## GeTe (R3m): setting the mean nearest-neighbour distance by shear strain between [1-100] and [11-20]

The question is which shear strain between [1-100] and [11-20] brings the mean nearest-neighbour distance of GeTe (R3m) to 2.8064 Å, within 0.0010 Å. Calculations with r2SCAN in VASP answer it. The available settings are 0, +1.5, +3 and +4.5 %. No others can be run.

First setting: +3 %. Result: 2.7990 Å. This undershoots the target. A second setting, +4.5 %, tests the direction. The result is 2.7886 Å.

A straight line through the last two results points to roughly +1.9 %. The next run uses +1.5 %, the nearest setting. It yields 2.8070 Å. This is within the tolerance. The search ends.